**In-plane stress of CePtSi2 (Cmcm) as a function of biaxial strain in the (100) plane**

This part of the data set records a search for the biaxial strain in the (100) plane that brings the in-plane stress of CePtSi2 (Cmcm) to 0.85 GPa, to within 0.08 GPa, using calculations with CHGNet 0.3.0 in the chgnet package. Runs can be carried out at -1, -0.5, +0.5 and +1 % and at no other settings.

Starting at +0.5 %, the value obtained is 0.47 GPa.

The result up to here was too low. Given that more stretching needs more tensile stress, the appropriate next setting was +1 %, and it gave 0.83 GPa. The result falls within the tolerance around the target 0.85 GPa, which ended the search after two runs.